Finding a crystal with a chosen formation energy among crystals that contain boron

Among 10 crystals that contain boron, we want the one that reaches a formation energy of -0.4954 eV/atom, within 0.0200 eV/atom. We compute the formation energy with PET-OMAD-S in UPET, one crystal after another. From earlier calculations we already have the volume per atom of each candidate, and we put them in a table.

```
candidate      structure  volume per atom (Å³)
B12Bi2SbAs3P6         Pm                  13.7
NbMo2B6             R-3m                   8.8
Ga3In2B3N8            Pm                  10.1
B5As2P3              R3m                  12.4
B7PN6              I-4m2                   6.5
AlGaBP3             P3m1                  17.2
In3BAs2P2           Pmm2                  22.5
Al2GaInBAs5          R3m                  22.0
Mo3B2C              Amm2                  10.8
Al2B2Sb3As           R3m                  21.9
```

Earlier results for crystals that contain boron show that those with a larger volume per atom mostly have a higher formation energy. We use that to pick which candidate to try.

1. The first candidate is Ga3In2B3N8, which gives -0.2947 eV/atom.
2. Since we're above the target, we try B7PN6, with its smaller volume per atom of 6.5 Å³. It gives -1.0434 eV/atom.
3. If we draw a straight line through the last two points, the target sits near a volume per atom of 9.1 Å³. The closest remaining candidate is NbMo2B6, at 8.8 Å³, and it gives -0.4823 eV/atom.

So this is the crystal we are looking for, and we stop after three runs.